Search log for SiSe2 (Ibam): which share of Se replaced by S gives a lattice parameter c of 5.75 Å, with a tolerance of 0.02 Å? Each point is an LDA calculation in CP2K 2026.2. Of all possible settings, only 0, 25, 50, 75 and 100 % can be used in a run.

A first run is made at 75 % and gives 5.56 Å. Below target so far. To find out which way to go, the next run is at 100 % and gives 5.49 Å.

Fitting a straight line to the last pair of runs points to about 7 %. At 0 %, the nearest setting on offer, the result is 5.83 Å. A straight line through the last two runs reaches the target near 24 %. The nearest available setting is 25 %, which gives 5.76 Å. Close enough to 5.75 Å. Done after four runs.